**A target Debye temperature among crystals of two elements**

The task is to find which of 14 crystals of two elements has a Debye temperature of 127.3 K, within 20.0 K. The Debye temperature is calculated for one candidate at a time, with AM05 in SIESTA 5.4.2.

Each candidate's mean atomic mass is known already. These values are listed below.

<table>
<tr><th>candidate</th><th>mean atomic mass (u)</th></tr>
<tr><td>InN (wurtzite)</td><td>64.41</td></tr>
<tr><td>HfN (rock salt)</td><td>96.25</td></tr>
<tr><td>GaSb (wurtzite)</td><td>95.74</td></tr>
<tr><td>AlNi (R-3m)</td><td>42.84</td></tr>
<tr><td>NaIn3 (Cu3Au type)</td><td>91.86</td></tr>
<tr><td>NbN (rock salt)</td><td>53.46</td></tr>
<tr><td>SrHg (CsCl type)</td><td>144.11</td></tr>
<tr><td>NaPb3 (Cu3Au type)</td><td>161.15</td></tr>
<tr><td>InP (wurtzite)</td><td>72.90</td></tr>
<tr><td>YBi (rock salt)</td><td>148.94</td></tr>
<tr><td>AlRh (CsCl type)</td><td>64.95</td></tr>
<tr><td>LaS (rock salt)</td><td>85.48</td></tr>
<tr><td>SnSb (rock salt)</td><td>120.23</td></tr>
<tr><td>AlN (wurtzite)</td><td>20.49</td></tr>
</table>

Within crystals of two elements, those with a higher mean atomic mass have in earlier results mostly shown a lower Debye temperature, so the mean atomic mass serves as a guide when choosing among the candidates. The first candidate is InN, whose Debye temperature comes out at 357.8 K. The result is too high, so we pick SnSb, which has a higher mean atomic mass of 120.23 u. Its calculation gives 223.5 K. On a straight line through the last two points, the target corresponds to a mean atomic mass of about 160.21 u. We therefore take NaPb3, whose mean atomic mass of 161.15 u is the closest left, and obtain 120.5 K. This crystal satisfies the target of 127.3 K, which ends the search.